For SiGe2SnO8 (P2/m), which biaxial strain in the (001) plane gives an electronic permittivity of 4.215? A result within 0.005 counts. We find out with PBEsol in VASP. Keep the available settings in mind. They are -1, -0.5, 0, +0.5 and +1 %, and nothing in between.

The first run, at 0 %, gives 4.258. We are above the target, but one run gives no direction. The second run, at +1 %, gives 4.316. Wrong direction. We go to the other side, to −1 %, and get 4.215. The search ends here, after three runs, since this result meets the target within the tolerance.